### Tuning the mean nearest-neighbour distance of FeNi3B2 (Fmm2) by varying the biaxial strain in the (100) plane

To find the biaxial strain in the (100) plane at which FeNi3B2 (Fmm2) has a mean nearest-neighbour distance of 2.1320 Å (within 0.0005 Å), I ran PET-OMat-S calculations in UPET 0.3.1. The set of possible settings is fixed: -0.75, 0, +0.75 and +1.5 %.

A first calculation at 0 % returns 2.1307 Å.

So far the value is too low. The next setting follows from the fact that stretching a crystal usually moves its atoms apart, which points to +0.75 %. Its result is 2.1319 Å.

That is within the tolerance, so the search stops here.